We have 12 crystals that contain tin. We want one whose effective hole mass is 1.57 mₑ, give or take 0.07 mₑ. The effective hole mass comes from PBEsol calculations in VASP, one crystal after another. Earlier calculations give the band gap of each candidate:

```
candidate    structure  band gap (eV)
Zn2SnS3           P3m1            0.4
PtSn3SeS7          R3m            0.7
Si3Ge5Sn2           C2            0.4
HfSi2SnO8           Pm            2.3
SnPb3O6            R-3            0.8
MgSnPb3S5         I4mm            0.4
ZnHgSnSe2S2         C2            0.8
HfCd2SnO6         P4/m            1.0
K8SnPbI12         P2/m            2.5
Ti2GeSnO8          P-1            1.5
HfSiSn2O8         Cmmm            2.2
ZnSnSe2           P3m1            0.3
```

For crystals that contain tin, a larger band gap mostly means a larger effective hole mass. We use this to choose the next candidate.

First candidate: HfCd2SnO6. Result: 1.68 mₑ. Since the result is too high, we choose a crystal with a smaller band gap. This is SnPb3O6, at 0.8 eV. Its result is 1.55 mₑ. This is the crystal we wanted. It took two runs.